## Identifying a crystal with a specified density among crystals of three elements

This section searches 9 crystals of three elements for a density of 10.98 g/cm³, with a tolerance of 0.20 g/cm³. The density of each candidate is computed in turn with the unnamed plane-wave code at the PBE level.

For all candidates the mean atomic mass is known in advance. The values are:

| candidate | mean atomic mass (u) |
|---|---|
| CoPdO2 (P4_2/mnm) | 49 |
| Cd4SnO2 (P-3m1) | 86 |
| Ca4PO (Fd-3m) | 35 |
| In3Mo3Te (P4/mmm) | 109 |
| ScAl3N4 (Pmn2_1) | 23 |
| CrMo3Si8 (P4/mmm) | 47 |
| PbTeS4 (Amm2) | 77 |
| TaBiO (P4/nmm) | 135 |
| Mg6CuSi (Amm2) | 30 |

The choice was guided by earlier results for crystals of three elements, in which a higher mean atomic mass mostly comes with a higher density.

The first calculation is for Mg6CuSi and gives 2.54 g/cm³. The value is under the target. Next is TaBiO, whose mean atomic mass is higher, at 135 u. The result is 11.04 g/cm³. The result matches the target of 10.98 g/cm³, so this is the crystal sought. The search took two runs.